Problem: at which biaxial strain in its plane does the maximum zone-centre phonon frequency without LO shift of BSb (single layer) reach 727.65 cm⁻¹, to within 4.00 cm⁻¹? We answer this with PBE calculations in CP2K. Keep in mind that calculations are available only at -1, 0, +1 and +2 %, so the answer has to be one of these settings.

Starting at 0 %, we find 701.73 cm⁻¹. The value is below the target. With only one point we cannot yet tell the direction, so we try -1 %, which gives 729.79 cm⁻¹. The run at -1 % gives 729.79 cm⁻¹ and meets the target of 727.65 cm⁻¹, after two runs. For the record, interpolation between the runs places exactly 727.65 cm⁻¹ near -0.92 %.